Searching films with (11-20) faces for a target electron affinity

Which of 9 films with (11-20) faces has an electron affinity of 4.17 eV, within 0.06 eV? To find out, we calculate the electron affinity with PBE+D3 in CP2K for one candidate after another. The crystal structures were relaxed beforehand with a different method, PBE. Earlier calculations give the band gap for every candidate, as shown in the following table.

| candidate | crystal structure | film | band gap (eV) |
|---|---|---|---|
| CaCd2As2(11-20) | P-3m1 | 4.5 Å | 1.1 |
| Zn6Cd2TeS7(11-20) | – | 8 Å, Te at the surface | 2.3 |
| CdS(11-20) | wurtzite | 10.5 Å | 1.7 |
| AlInO3(11-20) | R3c | 5.2 Å | 1.5 |
| InN(11-20) | wurtzite | 7.2 Å | 0.5 |
| RbLaO2(11-20) | R-3m | 7.5 Å | 2.1 |
| Al4AsP3(11-20) | R3m | 5.9 Å | 0.3 |
| Ge5Sn(11-20) | P3m1 | 6.3 Å, H-capped | 1.0 |
| Ga2AsP(11-20) | R3m | 4.0 Å | 1.8 |

For films with (11-20) faces, earlier results suggest that a larger band gap usually comes with a smaller electron affinity, and the search follows this.

We start with AlInO3(11-20). Its electron affinity is 5.00 eV.

The result lies above the target, so the search moves to a larger band gap. Ga2AsP(11-20), at 1.8 eV, gives 3.71 eV.

A straight line through the last two results puts the target at a band gap of about 1.7 eV. Of the remaining candidates, CdS(11-20) comes nearest (1.7 eV), and it gives 4.34 eV.

No candidate was found. Going by the results collected and the rule used to choose candidates, a crystal that meets the target would have a band gap between 1.7 eV and 1.8 eV. None of the candidates still untried falls there. The best result, 4.34 eV, belongs to CdS(11-20).